Task: find the biaxial strain in the (001) plane at which Ge2SiN4 (Pm) has a density of 4.63 g/cm³ (tolerance 0.01 g/cm³). Calculations are run with SevenNet-l3i5+D3(BJ) in SevenNet. Runs are possible only at the following settings: 0, +1, +2 and +3 %.

Run 1, at +1 %: 4.57 g/cm³. Because stretching a crystal usually lowers its density, and the value obtained so far is too low, the search was moved to 0 %. This run gave 4.63 g/cm³. This is within the tolerance, and the search ends.